The question here is at which biaxial strain in the (001) plane the density of TiNbV2Si8 (Pmm2) reaches 4.691 g/cm³, within 0.010 g/cm³. Calculations with r2SCAN in VASP answer it. One thing to be aware of is that the setting cannot be varied freely. Runs are possible at -2, -1, 0, +1 and +2 % and at no other values.

I started at 0 %, which gives 4.711 g/cm³.

The current result is too high, and stretching a crystal usually lowers its density. Putting those two together, the next setting to try was +1 %. It gave 4.663 g/cm³.

No setting hits the target. The results for 0 % and +1 %, which are neighbours in the range, bracket 4.691 g/cm³, but neither is within the tolerance. The closer of the two is 0 %, at 4.711 g/cm³. A straight line between them reaches 4.691 g/cm³ at about +0.4 %.